Tuning the band gap of Sr2NbAlO6 (P4/mmm) through the strain along [001] under uniaxial stress

Sought is the strain along [001] under uniaxial stress at which Sr2NbAlO6 (P4/mmm) has a band gap of 2.244 eV (within 0.004 eV). Calculations with HSE12 in VASP are used for this. Prior to these calculations, the structures were relaxed with HSE06. The runs are restricted to -2, -1, 0, +1 and +2 %.

First, +1 % is tried. This gives 2.298 eV. Too high a value is found, but one run does not show the direction. A second run at 0 % gives 2.276 eV. A straight line through the last two runs reaches the target at about −1.5 %. The nearest available setting, −1 %, gives 2.256 eV. The linear estimate from the last two runs is about −1.6 %. At −2 %, the closest setting available, 2.241 eV is obtained. Since the tolerance is satisfied, the search stops at this point, after four runs.

The table below lists every run described above, in the order in which it was performed.

| strain (%) | band gap (eV) |
|---|---|
| 1 | 2.298 |
| 0 | 2.276 |
| −1 | 2.256 |
| −2 | 2.241 |